Consider NaTaO3 (cubic perovskite). Calculations with vdW-DF-C09 in SIESTA are used to find the shear strain between [110] and [001] at which its band gap equals 2.15 eV, to within 0.01 eV. Runs are available only at 0, +1.5, +3 and +4.5 %, and no intermediate settings may be used.

The first run, at 0 %, gives 2.17 eV. The first run sat at the very edge of the available settings, and its value came out too high. That leaves only one direction in which to move, so the next run uses +1.5 %. The result is 2.15 eV. This falls within the tolerance, and with it the search ends after two runs in all.